The question is which of 11 crystals that contain zinc has a formation energy of -1.098 eV/atom, within 0.080 eV/atom. It is answered by calculating the formation energy of the candidates one by one, with r2SCAN-L in VASP.

Before the search is started, the known values of mean nearest-neighbour distance for the candidates are listed, taken from earlier calculations.

| candidate | structure | mean nearest-neighbour distance (Å) |
|---|---|---|
| MgScZn2 | Heusler | 2.8281 |
| Zn3TeS2 | P3m1 | 2.3790 |
| ZnGeAs2 | I-42d | 2.4559 |
| ZnAlCdAgS4 | I-4 | 2.3403 |
| ZnBeS2 | I-42d | 2.1706 |
| ZnSnO3 | R-3 | 2.0389 |
| ZnSiO3 | R-3 | 1.8165 |
| MgZnGe2As4 | I-4 | 2.4701 |
| Zn4CdSe3S2 | I-4m2 | 2.4182 |
| Sc2ZnO4 | R3m | 2.0195 |
| HfZn2SnO6 | R3 | 2.0388 |

In earlier results for crystals that contain zinc, crystals with a larger mean nearest-neighbour distance mostly showed a higher formation energy. Candidates are therefore picked with this trend in mind. The calculation is first made for HfZn2SnO6, giving -2.213 eV/atom. A larger mean nearest-neighbour distance should bring the value up, so ZnAlCdAgS4 is chosen, with 2.3403 Å. Its result is -0.883 eV/atom. The value is too high. The next candidate is therefore ZnBeS2, whose mean nearest-neighbour distance of 2.1706 Å is smaller, and -1.057 eV/atom is found for it. The target, -1.098 eV/atom, is met within the tolerance, so the search ends with this crystal after three runs.